Matching a prescribed maximum zone-centre phonon frequency without LO shift within a set of crystals of space group R3

We seek, among 13 crystals of space group R3, a crystal whose maximum zone-centre phonon frequency without LO shift equals 440 cm⁻¹ to within 20 cm⁻¹. Each candidate is computed in turn with PET-OMat-S in UPET.

Earlier calculations give the volume per atom of each candidate, as listed below.

```
candidate  volume per atom (Å³)
TaNb5P6                  19.559
Cr2BiPO6                 12.816
V3NiSi4                  12.907
Sc2AlFeO6                10.654
Si11Sn                   21.467
Li2WSnO6                 10.860
Al3Co4Si                 11.748
Sc2FeNiO6                10.994
FeCu3Si4                 12.436
MnZnSn2O6                12.265
ScAlFe2O6                10.444
Pd4Se3S5                 18.725
CdCo2SnO6                10.923
```

Within crystals of space group R3, previous results link a larger volume per atom mostly to a lower maximum zone-centre phonon frequency without LO shift. The next candidate is chosen with this in mind.

We begin with Cr2BiPO6, obtaining 796 cm⁻¹. Since the value is too high, TaNb5P6 is tried next, having a larger volume per atom of 19.559 Å³. It yields 416 cm⁻¹. Following a straight line through the last two results points to a volume per atom of roughly 19.133 Å³. The nearest candidate, Pd4Se3S5 with 18.725 Å³, gives 427 cm⁻¹. This identifies the crystal sought, which concludes the search.